# Screening of crystals that contain iodine for band gap

Which of 17 crystals that contain iodine has a band gap of 3.3 eV, within 0.1 eV? The band gap is calculated for one candidate at a time with PBE in VASP 6.6.1.

Earlier calculations provide the mean nearest-neighbour distance for every candidate, as shown below.

```
candidate                  mean nearest-neighbour distance (Å)
Pb3As4P2I4 (P3m1)                                       2.5462
Cs2SnPbICl5 (Pmmm)                                      3.0660
Hg2As3I (C2/c)                                          2.6582
Ta2Se8I (I422)                                          2.5454
CsPbI2Cl (Pmmm)                                         3.2875
CsSrI3 (cubic perovskite)                               3.5071
CsTlIBr (P4/mmm)                                        3.5807
BaI2 (Pnma)                                             3.5429
Na3I2Cl (P-3m1)                                         3.0905
Ag3SI (Pm-3m)                                           2.7020
Ca4TeCI2 (C2/m)                                         2.7971
Cs2YAuI6 (P4/mmm)                                       3.1831
K2SnPbI6 (P4/mmm)                                       3.3985
Na2PdI6 (I4/mmm)                                        2.9796
Ag10P2S8I3Cl (Cm)                                       2.3881
LiCu2SbI6 (P4/m)                                        2.9708
ZnAl2P2I2 (C2)                                          2.4352
```

Among crystals that contain iodine, a larger mean nearest-neighbour distance has mostly gone with a larger band gap in earlier results. The choice of candidates follows this rule.

The first calculation, of ZnAl2P2I2, yields 1.1 eV. Since the value is too low, Na3I2Cl follows, with its larger mean nearest-neighbour distance of 3.0905 Å. The result is 3.3 eV. This meets the target of 3.3 eV within the tolerance, so the crystal is the one looked for.